## Pressure and the lattice parameter c of TiNbC2 (P4/mmm)

Using MACE with MACE-MPA-0, runs for TiNbC2 (P4/mmm) at different values of pressure are made until the lattice parameter c comes within 0.0010 Å of 4.3920 Å. Only 0, 1.5, 3 and 4.5 GPa are available as settings for the runs.

First run at 0 GPa: 4.4075 Å. Result too high at this point. It is known that pressure usually shortens the lattice parameters. Following that, 3 GPa was tried and gave 4.3926 Å. That is within tolerance, so the search stops here.